Which of 11 crystals of four elements has a maximum zone-centre phonon frequency without LO shift of 729 cm⁻¹, to within 20 cm⁻¹? We calculate the maximum zone-centre phonon frequency without LO shift with PET-MAD-S 1.6 in UPET, one candidate at a time.

The candidates and their known mean atomic masses are as follows.

```
candidate    structure  mean atomic mass (u)
ZnHgTeS            R3m                106.41
Zr4Al2CN         P-3m1                 55.61
TaWMo4P6          Pmm2                 77.87
AlGaBP3           Imm2                 33.41
TaW3Si3Ge         Pmm2                111.17
Cd2Sn2Te3Se       C2/m                115.50
Zr5HfC3N3           Cm                 59.39
Zr2CdPbS6         Pmm2                 69.44
NaPdPtSb          P3m1                111.56
Sr4VAlO8          C2/m                 39.74
RbKAs2F12          P-1                 31.40
```

In earlier results for crystals of four elements, candidates with a higher mean atomic mass have mostly had a lower maximum zone-centre phonon frequency without LO shift, which points the search in a useful direction.

1. Our first choice is AlGaBP3. Its maximum zone-centre phonon frequency without LO shift is 662 cm⁻¹.
2. To bring the value up, we pick RbKAs2F12, whose mean atomic mass of 31.40 u is lower. This yields 730 cm⁻¹.

This result is within the tolerance of the target value, so the search stops, having needed two runs.